Screening crystals that contain sulfur by effective hole mass

We look for a crystal among 14 crystals that contain sulfur whose effective hole mass is 0.49 mₑ, within 0.02 mₑ. The effective hole mass is calculated with PBE, using GPAW, for one candidate after the other. The crystal structures were relaxed beforehand with PBEsol, a different method from the one used for these calculations.

Earlier calculations give the band gap for every candidate, as shown in the following table.

| candidate | structure | band gap (eV) |
|---|---|---|
| Cd2TeS | P-4m2 | 0.570 |
| Pb6TeS5 | P3m1 | 0.700 |
| Mg3Zn6Cd3Se4S8 | Cm | 1.481 |
| BeCdSeS | R3m | 1.965 |
| MgCd3Se2S2 | Cmm2 | 1.292 |
| ZnPbS2 | P-4m2 | 0.636 |
| TaCu3S4 | P-43m | 1.915 |
| Mg3ZnCd2Se3S3 | P31m | 1.638 |
| KAg2PS4 | I-42m | 1.260 |
| MgS | rock salt | 2.816 |
| CdHgS2 | Pmn2_1 | 0.373 |
| Zn6Be2TeSeS6 | Pm | 1.032 |
| MgBeCdS3 | P3m1 | 2.138 |
| MgHgS2 | P-4m2 | 1.149 |

We can narrow the search with a trend seen in earlier results for crystals that contain sulfur: those with a larger band gap mostly also have a larger effective hole mass.

For MgCd3Se2S2, the first candidate, the calculated effective hole mass is 0.33 mₑ.

Since the result is below the target, we look for a larger band gap. TaCu3S4, at 1.915 eV, gives 0.79 mₑ.

Drawing a straight line through the previous two points, the target should be near a band gap of 1.509 eV. The nearest remaining candidate is Mg3Zn6Cd3Se4S8, at 1.481 eV, which gives 0.48 mₑ.

That is close enough to 0.49 mₑ, and the search among the crystals is complete.